### Which strain along [001] under uniaxial stress brings ZrTiSi2 (Pmn2_1) to the target mean nearest-neighbour distance?

At which strain along [001] under uniaxial stress does the mean nearest-neighbour distance of ZrTiSi2 (Pmn2_1) come to 2.5169 Å, within 0.0010 Å? We answer this with PET-MAD-S 1.6 calculations in UPET. We can only run the calculation at -3, -2, -1 and 0 %.

Our first run is at 0 % and gives 2.5278 Å.

So far the result is too high. We know that stretching a crystal usually moves its atoms apart, and that points the search toward -2 %. The run with -2 % gave 2.5170 Å. This is close enough to the target of 2.5169 Å, and the search ends after two runs.